You want to know what strain along [010] under uniaxial stress brings the band gap of Si2GeSnO8 (Pmmm) to 1.996 eV, give or take 0.007 eV. I find out with LDA in GPAW 26.7.0. For the structures, I rely on relaxations done with PBEsol before the present calculations. Keep in mind that the setup allows 0, +0.8, +1.6 and +2.4 % and nothing else.

At +2.4 %, the first run comes out at 1.897 eV. A value below the target came from the very first run, which used an extreme setting. Only the settings on the opposite side are left, and +1.6 % is tried next, giving 1.943 eV. Drawing a straight line through the last two results, I expect the target near +0.68 %. I run the nearest available setting, +0.8 %, and get 1.992 eV. That is within the tolerance, and the search stops here.